Target: a density of 9.20 g/cm³ for PtSn4 (Ccce), within 0.01 g/cm³. Calculations with rev-vdW-DF2 in VASP search over biaxial strain in the (001) plane. Runs can be made at 0, +0.5, +1 and +1.5 % and at no other settings.

The first run, at +1 %, gives 9.08 g/cm³. So far the result is too low, and stretching a crystal usually lowers its density. The search therefore moves to +0.5 %: 9.14 g/cm³. A straight line through the last two runs reaches the target at about 0.00 %. The nearest available setting, 0 %, gives 9.20 g/cm³. That meets the target of 9.20 g/cm³ within tolerance. The search stops here, after three runs.